Which of 13 crystals of space group R-3m that contain oxygen has a volume per atom of 11.2 Å³, within 0.6 Å³? The volume per atom is calculated with PBE in the unnamed code, one candidate at a time. The mean atomic mass of each candidate is already known and is listed below.

| candidate | mean atomic mass (u) |
|---|---|
| Bi4O | 170.38 |
| In3O2 | 75.29 |
| La3YO2 | 89.61 |
| ZnGeO2 | 42.50 |
| Cd2HgO3 | 78.90 |
| Ga3O2 | 48.23 |
| AlO6 | 17.57 |
| Hf4N2O | 108.28 |
| Mg2O | 21.54 |
| Al3O2 | 22.59 |
| P3O2 | 24.98 |
| Al3O4 | 20.71 |
| Zn2O | 48.92 |

Among crystals of space group R-3m that contain oxygen, a higher mean atomic mass mostly goes with a larger volume per atom, as earlier results show. The search uses this to pick candidates. The first candidate is Cd2HgO3, with a volume per atom of 15.8 Å³. Too high, so we move to a lower mean atomic mass. For ZnGeO2, with 42.50 u, the result is 13.4 Å³. Above the target: the next choice is P3O2, with a lower mean atomic mass of 24.98 u, giving 11.4 Å³. The match is within the tolerance, so the search over crystals is complete.